The question was which share of Ga replaced by In brings the band gap of GaP (wurtzite) to 0.877 eV, give or take 0.040 eV. I answered it with PBE runs in VASP. The calculations can only be done at 0, 33.3, 50, 83.3 and 100 %, so those are the values to pick from.

I started at 100 %. That gave 0.503 eV.

The value from the first run was too low, and that run already used an extreme setting. So the search can only go one way. 83.3 % comes next and gives 0.589 eV.

Drawing a straight line through the last two points gives about 27 %. The closest I could run was 33.3 %, which gave 1.178 eV.

A linear estimate from the last two runs puts the target near 59 %. I used 50 %, the closest setting available. The result was 0.880 eV.

This lies within the tolerance of the target. The search took four runs.